The thickness of a film with (110) faces that gives MnRh (CsCl type) a chosen mean nearest-neighbour distance

For MnRh (CsCl type), the mean nearest-neighbour distance depends on thickness of a film with (110) faces. The aim is a value of 2.5809 Å, within 0.0010 Å. The calculations are done with SevenNet-0 in SevenNet. The settings at which a calculation may be performed are restricted to 6.3, 8.5, 10.6 and 12.7 Å.

The first run is at 10.6 Å. It gives 2.5863 Å.

This is too high. One run does not show which way to go. So the second run is at 8.5 Å. It gives 2.5808 Å. The target is 2.5809 Å, and this is within the tolerance. We stop here.